### Finding the strain along [1-100] under uniaxial stress that gives AlBP2 (P3m1) the wanted mean nearest-neighbour distance

We need the strain along [1-100] under uniaxial stress that brings the mean nearest-neighbour distance of AlBP2 (P3m1) to 2.085 Å, within 0.001 Å. Runs are made with PET-OMat-S in UPET. We can run at -3, -1.5, 0, +1.5 and +3 % and at no other setting.

At +1.5 %, the first calculation gives 2.095 Å. The value so far is too high. Since stretching a crystal usually moves its atoms apart, the next setting is 0 %. It gives 2.094 Å.

Right direction, too small a step. We go on to −1.5 %. Result: 2.085 Å. The target was 2.085 Å. This result is within the tolerance, so the search stops.